This record follows a search through 13 crystals of space group P-6m2 that contain cobalt for a formation energy of -0.204 eV/atom, within 0.020 eV/atom. Each candidate is calculated in turn with PET-OMat-S, using UPET 0.3.1. The table below lists the mean nearest-neighbour distance of each candidate, taken from earlier calculations.

| candidate | mean nearest-neighbour distance (Å) |
|---|---|
| Co2BiP | 2.3997 |
| CoCuAg2 | 2.7484 |
| Co2AsP | 2.3406 |
| Co7Ir | 2.4712 |
| Mn2CoNiSi2 | 2.3550 |
| Co3Mo | 2.4944 |
| Al5Co3Ir2 | 2.5781 |
| Co2SbP | 2.3905 |
| TiTaCo6 | 2.4943 |
| TaNbCo6 | 2.5020 |
| Mn2CoCuGeSn | 2.4849 |
| GaInCo2Cu2 | 2.4523 |
| Co3NiCu3Hg | 2.5138 |

The choice is guided by what earlier results show for crystals of space group P-6m2 that contain cobalt: where the mean nearest-neighbour distance is larger, the formation energy is mostly higher as well.

First we calculate GaInCo2Cu2, which gives 0.106 eV/atom. The value is too high, which points to a smaller mean nearest-neighbour distance. The next choice, Co2AsP at 2.3406 Å, yields -0.366 eV/atom. From a linear estimate based on the last two results, the target should lie at a mean nearest-neighbour distance of roughly 2.3789 Å. We take Co2SbP, whose mean nearest-neighbour distance of 2.3905 Å is nearest, and get -0.218 eV/atom. This crystal meets the target of -0.204 eV/atom, and the search stops after three runs.